## Tuning the minimum direct gap of Zr2HfTiO8 (Pmm2) through the pressure

The aim of this part is to find the pressure at which the minimum direct gap of Zr2HfTiO8 (Pmm2) reaches 2.212 eV, to within 0.007 eV, using SCAN calculations in VASP. For the structures, I used geometries that had been relaxed earlier with PBEsol. Only the settings 0, 3, 6 and 12 GPa were available for the runs.

At 0 GPa, the first calculation gives 2.139 eV. A value below the target was obtained in the first run, which used a setting at one end of the range. The search is therefore continued on the one remaining side, with 3 GPa. The result is 2.172 eV. The last two runs give a straight line that meets the target at roughly 6.6 GPa, and the run at the closest available setting, 6 GPa, gives 2.207 eV. This value is sufficiently close to the target, and so no further runs were needed.